Which of 10 crystals of three elements has a band gap of 4.37 eV, within 0.20 eV, was determined by calculating the band gap of the candidates one by one with BLYP in Quantum ESPRESSO 7.5.

The candidates are listed below together with their known mean atomic mass.

| candidate | structure | mean atomic mass (u) |
|---|---|---|
| TiPtSi2 | P4/mmm | 75 |
| TiIrSi2 | P4/mmm | 74 |
| YCuO2 | P6_3/mmc | 46 |
| HfSiO4 | Cmmm | 45 |
| InAlN2 | R3m | 42 |
| LaOF | P4/nmm | 58 |
| FeRu2Si | Heusler | 72 |
| Ta2CN | P-6m2 | 97 |
| Mg3PbF8 | Pm-3m | 36 |
| NbMoN2 | P6_3/mmc | 54 |

The choice of the next candidate was based on earlier results for crystals of three elements, according to which a higher mean atomic mass is mostly accompanied by a smaller band gap. The calculation for Ta2CN, chosen as the first candidate, yielded 0.00 eV. As the value was too low, NbMoN2 was taken next because of its lower mean atomic mass of 54 u. A value of 0.00 eV was obtained. A crystal with a lower mean atomic mass was required, since the result was too low. For InAlN2, with 42 u, the calculation yielded 0.75 eV. The result lay below the target. Accordingly, a candidate with a lower mean atomic mass was selected, namely Mg3PbF8 (36 u), which gave 4.32 eV. This crystal matches the target of 4.37 eV within the tolerance and was accordingly taken as the result of the search.